In this section, 8 crystals of space group R-3 were searched for one with a volume per atom of 14.8 Å³ to within 0.3 Å³. The runs were made one after another with PBE in VASP. Already known for all candidates was the mean atomic mass, as shown in the following table.

```
candidate	mean atomic mass (u)
Co6Pd14Bi7	122
CaCdC2O6	27
KSbP2O8	29
BaTiF6	37
La2CoNiS6	59
LiSbO3	35
La2MoO6	52
BaTiO3	47
```

In choosing among the candidates, use was made of earlier results for crystals of space group R-3: those with a higher mean atomic mass had mostly shown a larger volume per atom.

The first crystal calculated was La2MoO6. Its volume per atom came out at 20.4 Å³. The value lay above the target. The next candidate therefore had a lower mean atomic mass: KSbP2O8, with 29 u, which gave 14.8 Å³. This result met the target of 14.8 Å³ within the tolerance, so the crystal sought had been identified after two runs.